The search covers 14 crystals that contain indium, with a target band gap of 0.47 eV and a tolerance of 0.10 eV. Calculations are made with LAK in VASP, one candidate at a time. Relaxation of the crystal structures had been carried out with PBE in advance. Known values of the mean atomic mass for all candidates are as follows.

| candidate | mean atomic mass (u) |
|---|---|
| GaInP2 (Pmc2_1) | 61.62 |
| In2PN (P3m1) | 68.66 |
| AlGaIn2N4 (Fmm2) | 47.80 |
| In2Si2O7 (C2/m) | 36.16 |
| Al2InBN4 (Pm) | 29.45 |
| YAl2Ga4InN8 (Cm) | 40.54 |
| HfIn2SiO7 (Cm) | 49.84 |
| ZrHfIn2Si2 (P-3m1) | 92.59 |
| InCuO2 (P3m1) | 52.59 |
| InPb2BiO6 (Fm-3m) | 83.42 |
| InAgPCl (P3m1) | 72.28 |
| GaIn2SbAs2 (P3m1) | 95.16 |
| AlGaIn2S6 (R3) | 51.87 |
| GaInN2 (Pmc2_1) | 53.14 |

Among crystals that contain indium, a higher mean atomic mass has mostly been found together with a smaller band gap in earlier calculations, and the search is guided accordingly. The first candidate is ZrHfIn2Si2, with a band gap of 0.00 eV. Since the value is too low, InPb2BiO6 is calculated next for its lower mean atomic mass of 83.42 u. The result is 0.28 eV. A straight line through the last two results puts the target at a mean atomic mass of about 77.20 u. InAgPCl comes nearest among those left (72.28 u) and gives 1.52 eV. No crystal meeting the target of 0.47 eV was found. The results and the search rule place the required mean atomic mass in the interval from 72.28 u to 83.42 u, and this interval is not reached by any candidate not yet computed. The result closest to it was that of InPb2BiO6, with 0.28 eV.